**Finding a crystal with a given maximum zone-centre phonon frequency without LO shift among crystals that contain nickel**

Let us find, among 14 crystals that contain nickel, one whose maximum zone-centre phonon frequency without LO shift is 241 cm⁻¹ within 8 cm⁻¹. We calculate the candidates one by one with PET-OMat-S in UPET 0.3.1. To guide the choice, we use the mean atomic mass, which is known for all candidates:

```
candidate             mean atomic mass (u)
Ni2CuIr (Pmmm)                          93
HfNbNi2 (P4/mmm)                        97
Fe5Co2Ni2Pt (P4/mmm)                    71
AlCo2Ni2Si7 (Fmm2)                      38
ZnNi2Re (Pmmm)                          92
AlCoNi2 (R-3m)                          51
Ni2PdPt (R3m)                          105
Mn6AlNiC2 (P4/mmm)                      44
In8Ni2AgAu (P422)                      112
Co3NiRu (I4mm)                          67
Fe3Ni8Pt (Pmmm)                         69
Al4Ni3Pt (Pm)                           60
TiCoNi2Ge4 (Pm)                         64
Ni3MoSi2Ge2 (Pm)                        59
```

Earlier results for crystals that contain nickel show that those with a higher mean atomic mass mostly have a lower maximum zone-centre phonon frequency without LO shift. We use this to guide the choice.

Our first calculation is for Ni3MoSi2Ge2, and it gives a maximum zone-centre phonon frequency without LO shift of 375 cm⁻¹. Too high a result points to a higher mean atomic mass, and ZnNi2Re, at 92 u, is calculated next, yielding 254 cm⁻¹. A linear estimate from the last two results suggests a mean atomic mass of roughly 96 u. We take HfNbNi2, whose mean atomic mass of 97 u is nearest, and get 197 cm⁻¹. The last two results define a straight line that meets the target at a mean atomic mass of around 93 u. The nearest remaining crystal is Ni2CuIr (93 u), which gives 247 cm⁻¹. This crystal fits the target, and the search is done.